# Search over biaxial strain in the (010) plane for the volume per atom of TaReMo2S8 (Pmm2)

Goal: find the biaxial strain in the (010) plane at which the volume per atom of TaReMo2S8 (Pmm2) reaches 18.6 Å³, within 0.1 Å³. Calculated with PET-MAD-S 1.6+D3(BJ) in UPET. Settings are limited to -1, 0, +1 and +2 %. Other values cannot be run.

First run at +1 %: 18.3 Å³. The result is too low. From physics, stretching a crystal usually gives it more volume. So the search goes to +2 %. It gives 18.6 Å³. The result is within the tolerance. The search is finished after two runs.